The biaxial strain in the (0001) plane is sought at which Ba2LaSbO6 (R-3) has a band gap of 4.09 eV (tolerance 0.01 eV). Runs are done with PBEsol in Quantum ESPRESSO. Calculations are restricted to the settings -1.5, -1, -0.5 and 0 %.

The initial calculation is made at 0 % and returns 4.05 eV. Setting -1 % was chosen next. The first run, at the end of the available range, had given a value below the target, which leaves only settings on one side. The run with -1 % gives 4.14 eV. By a linear estimate the target lies at about -0.44 %. The nearest setting, -0.5 %, is run next and gives 4.09 eV. The search ends here, since the result is close enough to the target. Total: three runs.

The following table records each of the runs above in the sequence in which they were made.

```
strain (%),band gap (eV)
0,4.05
-1,4.14
-0.5,4.09
```